Mean nearest-neighbour distance of SiGe2Sn (P3m1) as a function of strain along [1-100] under uniaxial stress

Target: a mean nearest-neighbour distance of 2.5082 Å for SiGe2Sn (P3m1), within 0.0010 Å. Setting: strain along [1-100] under uniaxial stress. Method: PBE in GPAW. For this, the options are -3, -1.5, 0, +1.5 and +3 %, with nothing outside that list.

First up is 0 %, giving 2.5046 Å. +3 % comes next, because the value is too low and stretching a crystal usually moves its atoms apart. This run gives 2.5118 Å.

A straight line through the last two runs reaches the target at about +1.5 %. The nearest available setting is +1.5 %, which gives 2.5080 Å. This is close enough to 2.5082 Å, and the search ends.